Matching a wanted effective hole mass within crystals of space group Pmma

The task: find, among 12 crystals of space group Pmma, a crystal whose effective hole mass is 1.156 mₑ within 0.050 mₑ. We run r2SCAN in VASP, one candidate at a time.

Earlier calculations provide the band gap for every candidate, listed in the following table.

```json
[
  {"candidate": "AlHgNO", "band gap (eV)": 2.276},
  {"candidate": "YHfNO2", "band gap (eV)": 1.304},
  {"candidate": "NaLaZr2O6", "band gap (eV)": 4.145},
  {"candidate": "AgHgSCl", "band gap (eV)": 1.680},
  {"candidate": "LaTiNO2", "band gap (eV)": 1.137},
  {"candidate": "LuZrNO2", "band gap (eV)": 1.437},
  {"candidate": "Li2BiSbO4", "band gap (eV)": 0.668},
  {"candidate": "YZrNO2", "band gap (eV)": 1.307},
  {"candidate": "Si5Ge", "band gap (eV)": 0.755},
  {"candidate": "Sr2SiGeO6", "band gap (eV)": 1.696},
  {"candidate": "LuHfNO2", "band gap (eV)": 1.486},
  {"candidate": "HfSnO4", "band gap (eV)": 3.533}
]
```

For crystals of space group Pmma, earlier results point to a pattern: when the band gap is larger, the effective hole mass is mostly larger as well. We choose candidates with that in mind.

1. The first calculation, for AlHgNO, gives an effective hole mass of 1.224 mₑ.
2. Since that is too high, we choose Sr2SiGeO6, with a smaller band gap of 1.696 eV, and obtain 1.125 mₑ.

The search stops with this crystal, since it is the one we were looking for.